LDA calculations in SIESTA are used to find at which pressure the band gap of AlB5N6 (P3m1) equals 3.028 eV, within 0.007 eV. The crystal structures had been relaxed with PBEsol before these calculations. The accessible settings are limited to 0, 3, 6 and 9 GPa, and no intermediate values can be run.

A first run at 0 GPa yields 3.068 eV. With the first run at the end of the available range and its result too high, all remaining candidates lie on one side. 3 GPa is tried next and gives 3.023 eV. The search is complete, since this value is within the tolerance. Between the runs, interpolation puts the point of exactly 3.028 eV at about 2.67 GPa.